The aim is to find, among 13 crystals that contain cadmium, one with a density of 4.150 g/cm³ to within 0.100 g/cm³. Each candidate is calculated in turn with revPBE+D3(BJ) in CP2K.

We start from the mean atomic mass of each candidate, already available and shown below.

```
candidate    structure  mean atomic mass (u)
CdHgTeSe          Pmm2                129.89
CdPbTeSe          P3m1                131.55
Cd4Te2SeS           Pm                101.98
Ca5CdO6           P2/m                 34.07
Cd4Se3S          P-43m                 89.83
Cd2TeSe            R3m                107.85
CdO           wurtzite                 64.20
Zn3CdO4             Pm                 46.57
Cd4SeS3          P-43m                 78.10
Ca10ZnCdO12       C2/m                 32.11
Cd3Hg2SeS4         R3m                 94.56
CdCl2             R-3m                 61.10
CdHgTeSe          P3m1                129.89
```

Candidates are chosen using a trend seen in earlier results for crystals that contain cadmium. Those with a higher mean atomic mass mostly show a higher density. The first candidate is Cd4SeS3, and its density comes out as 5.032 g/cm³. To bring the value down, the next candidate has a lower mean atomic mass. This is Zn3CdO4 at 46.57 u, giving 5.857 g/cm³. Contrary to the rule of thumb, the result for Zn3CdO4 is further from the target. So the mean atomic mass does not fully determine the outcome. The search goes on. To bring the value down, the next candidate has a lower mean atomic mass. This is Ca10ZnCdO12 at 32.11 u, giving 3.964 g/cm³. A linear estimate from the last two results gives a mean atomic mass of about 33.53 u. The closest remaining candidate is Ca5CdO6, at 34.07 u, which yields 4.119 g/cm³. This is within the tolerance, so this crystal is the one sought.